Runs in MACE 0.3.16 with MACE-MPA-0 are used to find the biaxial strain in the (001) plane at which the mean nearest-neighbour distance of W5Si9Ge (Fmm2) comes to 2.595 Å, to within 0.002 Å. The choice is restricted to -3, -2, -1 and 0 %.

A first run is made at 0 %. It gives 2.608 Å. The value so far is too high. Since stretching a crystal usually moves its atoms apart, the next setting is -2 %, on the side this points to. It gives 2.581 Å. On a linear estimate the target lies at about -1.0 %. The nearest setting that can be used is -1 %. It gives 2.596 Å. That is within the tolerance, so the search ends here.